A search over strain along [0001] under uniaxial stress for a chosen density of AlSn (WC type)

Calculations with PBE in VASP 6.6.1 were used to determine at which strain along [0001] under uniaxial stress the density of AlSn (WC type) came to 4.764 g/cm³, within 0.005 g/cm³. Runs could be performed only at -4.5, -3, -1.5 and 0 %.

At −3 %, the first run gave 4.825 g/cm³. The result up to this point had been too high. As stretching a crystal usually lowers its density, −1.5 % lay on the side that should correct this, and it gave 4.801 g/cm³. A linear estimate from the last two runs put the target at about +0.8 %, so the next run was made at the nearest available setting, 0 %. It gave 4.765 g/cm³. This met the target within the tolerance, which concluded the search.